At what biaxial strain in the (11-20) plane does the in-plane stress of BN (wurtzite) reach -17.102 GPa, to within 2.000 GPa? This question is addressed here by calculations with PET-OMat-S in UPET. The set of settings at which calculations were possible is limited to -1.6, -0.8, +0.8 and +1.6 %.

A first run is made at +0.8 %, giving 7.549 GPa. The value obtained so far is too high. Since more stretching needs more tensile stress, the next run uses -1.6 %, which gives -17.018 GPa. Since this agrees with the target of -17.102 GPa to within the tolerance, the search concludes after two runs.